**Finding the pressure that gives WSi2 (I4/mmm) the wanted c-axis product of resistivity and mean free path**

This search looks for the pressure at which the c-axis product of resistivity and mean free path of WSi2 (I4/mmm) equals 37.9 ×10⁻¹⁶ Ω m², with a tolerance of 0.2 ×10⁻¹⁶ Ω m². The calculations are done with PBEsol in VASP. Calculations are available only at 0, 4, 8, 12 and 16 GPa.

Starting at 0 GPa, the calculation returns 39.0 ×10⁻¹⁶ Ω m². A value too high at the extreme setting leaves settings on one side only. Of these, 4 GPa comes next. Its result is 37.8 ×10⁻¹⁶ Ω m². The target was 37.9 ×10⁻¹⁶ Ω m². This result is within the tolerance, so no further run is needed. An interpolation between the runs places the exact value of 37.9 ×10⁻¹⁶ Ω m² near 3.67 GPa.